We go through 13 crystals that contain antimony one at a time, computing the estimated Vickers hardness with PET-MAD-S 1.6 in UPET, until one lands within 0.10 GPa of 3.44 GPa. Below, the table gives each candidate with its formation energy from earlier calculations.

| candidate | structure | formation energy (eV/atom) |
|---|---|---|
| AlGa2SbP2 | Cm | -0.43 |
| GaInSbAs | Pmm2 | -0.28 |
| GaIn3Sb3P | R3m | -0.23 |
| Ga3SbAsP | Cm | -0.37 |
| GaIn3Sb2P2 | Fmm2 | -0.26 |
| Al5Sb4P | Imm2 | -0.32 |
| GaIn2Sb3 | P3m1 | -0.22 |
| Al5Sb3As2 | R3m | -0.36 |
| GaIn3Sb3N | Amm2 | -0.03 |
| Al4In2SbAs3P2 | Cm | -0.48 |
| AlGa3Sb2P2 | P3m1 | -0.34 |
| Ga2In2SbAsP2 | P3m1 | -0.29 |
| Al3In3Sb2AsP3 | Aem2 | -0.40 |

Among crystals that contain antimony, a higher formation energy mostly goes with a lower estimated Vickers hardness, according to earlier results. The search uses this to pick candidates. Starting candidate GaIn3Sb2P2. Result: 4.11 GPa. We need a lower value and turn to GaIn3Sb3P, with a higher formation energy of -0.23 eV/atom. It returns 3.55 GPa. We fit a straight line to the last two results and find a formation energy of about -0.22 eV/atom. Among the rest, GaIn2Sb3 (-0.22 eV/atom) is nearest. It gives 3.49 GPa. This crystal fits 3.44 GPa, so the search closes after three runs.